At what strain along [100] under uniaxial stress would the uniaxial stress of Ti2SO (Imm2) reach -3.3 GPa, within 0.5 GPa? Calculations with PBEsol in VASP were used to find out. Only a fixed set of settings was available for the simulations: -2, -1, +1 and +2 %.

Starting at +1 %, the calculation returned 2.6 GPa. The value so far was too high. Since more stretching needs more tensile stress, the next run used -1 %, which gave -3.0 GPa. The value was within the tolerance of the target, which ended the search after two runs.